## Searching over the share of N replaced by P for a target lattice parameter c in BC2N (Pmm2)

The task is to find the share of N replaced by P at which BC2N (Pmm2) has a lattice parameter c of 3.627 Å, allowing a deviation of 0.020 Å. To do so, we perform calculations with PET-OMAD-S in UPET. In the present case, a calculation can be run at 0, 33.3, 66.7 and 100 % only.

We begin at 100 % and obtain 4.100 Å. Since the first run sat at the edge of the available settings and its value was too high, the remaining settings all lie on one side. Of these, 66.7 % is tried next and gives 3.930 Å. Assuming a straight line through the two most recent points, we expect the target at about 7 %. The run at 0 %, the nearest available setting, gives 3.625 Å. The result meets the target of 3.627 Å within the tolerance, and no further runs are needed.

All of the calculations described above are gathered below, listed in the order in which they were made.

| share replaced (%) | c (Å) |
|---|---|
| 100 | 4.100 |
| 66.7 | 3.930 |
| 0 | 3.625 |